This search goes through 15 crystals that contain tellurium to find one with a mean nearest-neighbour distance of 2.4467 Å, within 0.0300 Å. The mean nearest-neighbour distance is calculated with PBEsol in VASP 6.6.1, one candidate at a time.

The following table shows the mean atomic mass of each candidate, known in advance.

| candidate | structure | mean atomic mass (u) |
|---|---|---|
| ZnCd4HgTe4Se2 | P3m1 | 115 |
| ZnCd3Te2SeS | Pm | 96 |
| Mg3ZnTe4 | Cm | 81 |
| BaTeO4 | I4_1/a | 55 |
| LaInCu2Te2O2 | P4mm | 84 |
| ZnTeH4N2 | P2_1 | 28 |
| Zn5TeSe4 | I-4m2 | 77 |
| CuBiTeO | P4/nmm | 104 |
| HgCdTe2 | P3m1 | 142 |
| Cd2PbTe2Se | Cm | 128 |
| TlAgHg2Te4 | I-42m | 153 |
| LiLaTe2O8 | I-4 | 44 |
| Hg8Te3SeS4 | Cmm2 | 137 |
| Ga2TeS | R-3m | 75 |
| Fe2TeS3 | Pm | 56 |

Since earlier results for crystals that contain tellurium show that a higher mean atomic mass mostly comes with a larger mean nearest-neighbour distance, the mean atomic mass gives us a hint about where to look.

To start, we calculate Cd2PbTe2Se and obtain 2.7460 Å.

That is too high, so next is a crystal with a lower mean atomic mass: CuBiTeO, at 104 u. It gives 2.4863 Å.

From the last two results, a linear estimate points to a mean atomic mass of roughly 100 u. We try ZnCd3Te2SeS, whose mean atomic mass of 96 u is nearest, and obtain 2.5550 Å.

Here ZnCd3Te2SeS breaks the rule of thumb, since its result lies further from the target. This shows that mean atomic mass is not everything, so we keep searching. Because the result is too high, we choose LaInCu2Te2O2, whose mean atomic mass of 84 u is lower. Its result is 2.4418 Å.

This is the crystal we were looking for, so the search is finished.